### Search over share of S replaced by Se for a target longitudinal speed of sound in SiS2 (I-42d)

At which share of S replaced by Se does the longitudinal speed of sound of SiS2 (I-42d) come to 3.2 km/s, within 0.1 km/s? We answer this with PBE runs in VASP. The setup allows runs at 0, 25, 50, 75 and 100 % and at no other settings.

At 75 % the calculation returns 3.5 km/s. Above target, direction unknown. Second run at 25 %: 4.2 km/s. From the last two runs a straight line gives roughly 96 %. We take 100 % as the nearest setting. Result: 3.2 km/s. This is within the tolerance, so the search stops here.